Which of the crystals of space group Cm that contain arsenic has the wanted formation energy?

This example searches among 13 crystals of space group Cm that contain arsenic. The goal is a formation energy of -0.342 eV/atom, within 0.020 eV/atom. Each run calculates one candidate with PET-OMAD-S in UPET.

Each candidate comes with a known mean atomic mass, shown in the table.

<table>
<tr><th>candidate</th><th>mean atomic mass (u)</th></tr>
<tr><td>Ga4AsP3</td><td>55.8</td></tr>
<tr><td>NbAsP</td><td>66.3</td></tr>
<tr><td>Al2Ga2InAs5</td><td>68.3</td></tr>
<tr><td>In4AsN3</td><td>72.0</td></tr>
<tr><td>Al2GaIn2As4P</td><td>68.4</td></tr>
<tr><td>AlIn5As2P4</td><td>72.9</td></tr>
<tr><td>Al4AsP3</td><td>34.5</td></tr>
<tr><td>Al2Ga2AsN3</td><td>38.8</td></tr>
<tr><td>AlInAs2</td><td>72.9</td></tr>
<tr><td>Al3As2P</td><td>43.6</td></tr>
<tr><td>Al3Ga2In4Sb3As6</td><td>83.0</td></tr>
<tr><td>In4AsP3</td><td>78.4</td></tr>
<tr><td>ScAl2B5As8</td><td>47.0</td></tr>
</table>

Earlier results for crystals of space group Cm that contain arsenic show that those with a higher mean atomic mass mostly have a higher formation energy. We use this to choose the next candidate.

First we calculate In4AsP3. This gives -0.200 eV/atom.

The value is above the target. The next candidate should have a lower mean atomic mass. We take Al2GaIn2As4P, whose mean atomic mass is 68.4 u. The result is -0.314 eV/atom.

A linear estimate from the last two results gives a mean atomic mass of about 65.9 u. Among the crystals left, NbAsP is nearest, at 66.3 u. There we get -0.668 eV/atom.

We are too low. A crystal with a higher mean atomic mass should help. Al2Ga2InAs5 has 68.3 u and gives -0.328 eV/atom.

This is the crystal sought. We found it after four runs.